The question is which of 13 films that contain manganese has a surface energy of 2.52 J/m², within 0.10 J/m². I calculated the surface energy one candidate at a time with PET-OMat-S in UPET.

Earlier calculations give the mean nearest-neighbour distance of each candidate, listed in the table below.

```
candidate       crystal structure    film  mean nearest-neighbour distance (Å)
RbMnBr3(10-10)           P6_3/mmc  19.8 Å                               2.8928
TaMnSi4(100)                 C2/m   7.8 Å                               2.4488
Mn2Ru3(001)                  Immm  13.3 Å                               2.5593
YMnAl(100)                 P4/nmm   8.4 Å                               2.6029
Mn2RuGe(100)                 Ama2   6.1 Å                               2.5112
MnSi(001)                   P2_13   6.8 Å                               2.3538
MnIrB4(110)                  Pmm2   4.8 Å                               1.8086
MnCdS2(11-20)                 R3m   6.1 Å                               2.3981
MnNiSb(110)          half-Heusler   8.2 Å                               2.4931
Mn2AlGa(110)                 Pmmm  10.9 Å                               2.6062
MnFe3(110)                 P4/mmm   5.9 Å                               2.4193
Mn2Fe3(100)                  C2/m   5.7 Å                               2.3792
MnCrTe2(110)               P4/mmm   5.7 Å                               2.7697
```

In earlier results for films that contain manganese, the ones with a larger mean nearest-neighbour distance mostly had a lower surface energy, which is what I used here.

I started with YMnAl(100), which gives 1.30 J/m². To bring the value up, Mn2Fe3(100) is chosen for its smaller mean nearest-neighbour distance (2.3792 Å). Result: 2.73 J/m². The straight line through the last two points hits the target around a mean nearest-neighbour distance of 2.4121 Å. MnFe3(110) is closest among the rest, with 2.4193 Å, and gives 2.52 J/m². So this crystal is the answer, after three runs.